**Search among crystals that contain nitrogen for a specified band gap**

A crystal with a band gap of 4.332 eV, within 0.100 eV, was searched for among 9 crystals that contain nitrogen. To this end, the band gap was computed with VASP, using TPSS, for one candidate at a time. Prior to these calculations, all structures were relaxed at the PBE level.

Values of the mean atomic mass, available for all candidates beforehand, are collected below.

| candidate | structure | mean atomic mass (u) |
|---|---|---|
| Si3N4 | P6_3/m | 20.0 |
| Hf3CN2 | P-3m1 | 95.9 |
| Sc4InN5 | I4/m | 36.5 |
| ScV2BrN2 | P-6m2 | 42.5 |
| ScAlN2 | Pna2_1 | 25.0 |
| Ta2W3N5 | P-6m2 | 98.3 |
| Al3InB2N6 | P3m1 | 25.1 |
| ZrTiN2 | R-3m | 41.8 |
| SiGe5N8 | Pm | 35.9 |

Among crystals that contain nitrogen, a higher mean atomic mass has been found in earlier results to go mostly with a smaller band gap, and the selection was guided accordingly.

Initially, ZrTiN2 was calculated, and its band gap was found to be 0.000 eV. As the value was too low, ScAlN2 was taken next because of its lower mean atomic mass of 25.0 u. A value of 3.083 eV was obtained. The value being below the target, the next candidate was Si3N4, which has a lower mean atomic mass (20.0 u). It gave 4.378 eV. This crystal is therefore the one that was sought, and the search was ended.